**Candidate crystals that contain germanium for a prescribed band gap**

The question is which of 10 crystals that contain germanium has a band gap of 3.182 eV, to within 0.200 eV. Candidates are calculated one after the other with RPBE in GPAW. The atomic positions and cell shapes had been optimised with PBEsol in advance.

The mean atomic mass of each candidate needs no new calculation. It is given in the table below.

| candidate | structure | mean atomic mass (u) |
|---|---|---|
| SiGe2SnO8 | C2 | 35 |
| SiGeO4 | C222_1 | 27 |
| Si5GeN8 | I-4 | 23 |
| Si5Ge2C3 | C2 | 32 |
| Pd4Si3Ge | Pm | 73 |
| GeO2 | P4_2/mnm | 35 |
| NbW2Ge6 | C222 | 100 |
| Si3Ge3N8 | R3 | 30 |
| Si3GeSn2 | Imm2 | 66 |
| Si2GeSnO8 | C2 | 31 |

Earlier work on crystals that contain germanium links the mean atomic mass to the band gap inversely. Where the mean atomic mass is higher, the band gap mostly falls. This guides the selection. The first candidate is Si3GeSn2. Its band gap comes out as 0.283 eV. Too low a value calls for a lower mean atomic mass. The candidate Si5GeN8, with 23 u, is calculated next and gives 3.754 eV. A linear estimate based on the two most recent results suggests a mean atomic mass of about 30 u. The nearest remaining crystal is Si3Ge3N8, whose mean atomic mass is 30 u. It gives 3.166 eV. This crystal is therefore the one sought, and the search ends.